This search asks which pressure gives TiWN2 (R-3m) a density of 10.88 g/cm³, with a tolerance of 0.01 g/cm³. The answer comes from a series of calculations with PBE in VASP. Only 0, 1.5, 3 and 6 GPa are available as settings for the runs, and any answer must be chosen from among them.

We begin with a first run at 6 GPa, which gives 11.07 g/cm³. With a value that is too high, we can use what physics tells us to pick the next setting. In this case pressure raises the density, which points toward 3 GPa, and that setting gives 10.98 g/cm³. From a linear estimate based on the latest two runs, the target should be reached at about -0.3 GPa. We choose 0 GPa as the nearest setting and obtain 10.87 g/cm³. The result lies within the tolerance, which means the search is finished. Reaching 10.88 g/cm³ took three runs.